Finding the pressure at which AlB3N4 (Imm2) reaches a given volume per atom

For AlB3N4 (Imm2), the pressure was sought at which the volume per atom equalled 10.003 Å³ to within 0.030 Å³. The runs used PBE+D3 in CP2K. The set of settings at which runs could be made was restricted to 0, 0.5, 1 and 2 GPa.

The first run, at 1 GPa, gave 9.872 Å³. The current value was too low, and pressure lowers the volume per atom. Accordingly, 0.5 GPa was chosen as the next setting. Its run gave 10.022 Å³. The tolerance was met at this point, and the search ended. By interpolation, 10.003 Å³ exactly would lie at about 0.563 GPa.